Which of 12 crystals that contain carbon has a density of 2.59 g/cm³, within 0.10 g/cm³? Candidates are calculated one after another with PBE in VASP 6.6.1.

The table lists the candidates with their known mean atomic masses.

| candidate | structure | mean atomic mass (u) |
|---|---|---|
| Sr2B2C | P-3m1 | 41.77 |
| Ti2C5 | P-3m1 | 22.26 |
| TiC3 | Fm-3m | 20.98 |
| InC2 | P4/mbm | 46.28 |
| Si2C | antifluorite | 22.73 |
| Si4C | P1 | 24.87 |
| SnC3 | P-4m2 | 38.69 |
| SrC4 | Pmmm | 27.13 |
| Nb3C5 | P4/mmm | 42.35 |
| WC4 | Im-3m | 46.38 |
| ZrC4 | P6/mmm | 27.85 |
| Si3B2C2 | P-6m2 | 18.56 |

The choice is guided by earlier results for crystals that contain carbon: those with a higher mean atomic mass mostly have a higher density.

The first candidate is TiC3, with a density of 3.91 g/cm³. With the result too high, Si3B2C2 is chosen for its lower mean atomic mass of 18.56 u. It returns 2.62 g/cm³. This crystal matches the target of 2.59 g/cm³ and is the one that was looked for. The search ends after two runs.